### Finding the share of Ga replaced by Al that gives Ga2O3 (C2/m) a chosen volume per atom

The share of Ga replaced by Al is varied until the volume per atom of Ga2O3 (C2/m), calculated with SevenNet-0 in SevenNet, lies within 0.08 Å³ of 10.24 Å³. The choice is limited to 0, 25, 50, 75 and 100 %, since runs are possible only there.

The first result, at 50 %, is 10.38 Å³. A second run is needed to find the direction, as the value is too high. At 25 % it gives 10.56 Å³. Through the last two results, a straight line meets the target at about 69 %, so the next run is at 75 %. It gives 10.00 Å³. The search ends without a match. Settings 50 % and 75 % are neighbours whose results enclose 10.24 Å³, yet both miss the tolerance. The best available is 50 % (10.38 Å³), and interpolating between the two gives about 59 %.

The complete set of runs, in chronological order, is given in the table.

```
share replaced (%)  volume per atom (Å³)
50                                 10.38
25                                 10.56
75                                 10.00
```